Calculations with PET-OMat-S+D3(BJ) in UPET are used to find the biaxial strain in the (001) plane at which the mean nearest-neighbour distance of SiGeO4 (Cmmm) comes to 1.8040 Å, to within 0.0010 Å. Calculations are available only at -1, 0, +1 and +2 %.

Starting at 0 %, the calculation gives 1.8134 Å.

So far the result is too high. It is known that stretching a crystal usually moves its atoms apart. The search therefore moves to -1 %, and the result there is 1.8041 Å. This lies within the tolerance, and no further runs are required.